A search for a set elastic constant C11 across crystals that contain manganese

Among 9 crystals that contain manganese, we look for one whose elastic constant C11 equals 477.5 GPa within 10.0 GPa. VASP calculates the elastic constant C11 at the LDA level for one candidate at a time. The table below lists the formation energy of each candidate from earlier calculations.

```
candidate           formation energy (eV/atom)
MnPd (CsCl type)                        0.1612
MnCrGe2 (Heusler)                       0.0903
Ti2MnCr (Heusler)                      -0.0981
MnZn2Ni (P4/mmm)                       -0.0352
MnNi2 (CdI2 type)                       0.0140
MnFe2 (CdI2 type)                      -0.0772
MnCrAl2 (Heusler)                      -0.0412
Sr2TiMnO6 (P4/mmm)                     -3.1163
Mn2AuPd (Heusler)                       0.2340
```

Within crystals that contain manganese, a higher formation energy mostly means a lower elastic constant C11, as earlier results show. This trend steers the selection.

1. Starting with MnFe2, we obtain 622.1 GPa.
2. That is too high, so the next candidate has a higher formation energy: Mn2AuPd, at 0.2340 eV/atom. It gives 161.7 GPa.
3. A linear estimate places the target at about 0.0205 eV/atom in formation energy, so we run MnNi2, whose formation energy of 0.0140 eV/atom is nearest. The result is 474.6 GPa.

That result matches the target within the tolerance, and this crystal is the one the search looks for.